## Search over the uniaxial strain along x for a desired volume per atom of Os (hcp)

Which uniaxial strain along x gives Os (hcp) a volume per atom of 13.98 Å³, within 0.03 Å³? To find out, we ran PBE calculations in the unnamed plane-wave code at several settings. The calculations are restricted to the following settings: -2, 0, +1 and +1.5 %.

We begin at 0 %, which yields 14.28 Å³.
With the value too high, the choice of the next setting follows from the fact that stretching a crystal usually gives it more volume. Accordingly, −2 % is tried next, and it yields 14.00 Å³.
This is within the tolerance, and the search ends with two runs in total.